Which of 9 crystals that contain tin has an effective electron mass of 0.462 mₑ, within 0.010 mₑ? The effective electron mass is calculated with PBEsol in GPAW for one candidate at a time. Earlier calculations give the following values of band gap for the candidates.

| candidate | band gap (eV) |
|---|---|
| SiGeSn2O8 (C2) | 2.7 |
| Cs2SnSe3 (C2/m) | 1.7 |
| Si2GeSnO8 (Immm) | 2.4 |
| Be2SiSnAs4 (I-4) | 0.6 |
| Si2GeSnO8 (Imm2) | 2.6 |
| Hf3Si2Ge2SnO16 (C2) | 3.1 |
| Si2SnO6 (C222) | 3.3 |
| BaSr2Sn3O9 (P-3m1) | 1.2 |
| GeSnO4 (Pnc2) | 1.3 |

Among crystals that contain tin, a larger band gap mostly goes with a larger effective electron mass, according to earlier results. The search uses this.

The search begins with Si2GeSnO8 (Immm), which gives 0.303 mₑ. The value is too low. Si2SnO6, with a larger band gap of 3.3 eV, comes next and gives 0.610 mₑ. A straight line through the last two results puts the target at a band gap of about 2.9 eV. Nearest among those left: SiGeSn2O8 (2.7 eV), giving 0.464 mₑ. This crystal matches the target of 0.462 mₑ. The search ends after three runs.